Using PBEsol in the unnamed code, I searched for the pressure at which Al3InN4 (P3m1) has a change in volume per atom of -1.09 %, within 0.10 %. Runs were only possible at 2, 4, 6 and 8 GPa, so the answer is limited to those points.

The first run, at 4 GPa, gives -2.12 %. To see which way to go from a value that is too low, a second run at 6 GPa is needed. It gives -3.10 %. A straight line through the last two runs reaches the target at about 1.9 GPa. The nearest available setting is 2 GPa, which gives -1.08 %. That matches -1.09 % within tolerance, so the search is done.